### How the share of F replaced by Cl controls the volume per atom of LiF (rock salt)

Calculations with PBEsol in VASP are used to find a share of F replaced by Cl for LiF (rock salt). At that setting, the volume per atom should equal 14.696 Å³ within 0.400 Å³. Calculations are available only at the following settings: 0, 25, 50, 75 and 100 %.

We begin at 100 %. The result is 16.203 Å³. The value from the first run is too high. That run used the outermost setting, so nothing lies further in that direction. We therefore turn to 75 %, and obtain 14.540 Å³. This meets the target. At 75 %, the value is 14.540 Å³, close enough to 14.696 Å³. The search took two runs. An interpolation between the runs places the exact value of 14.696 Å³ at about 77.3 %.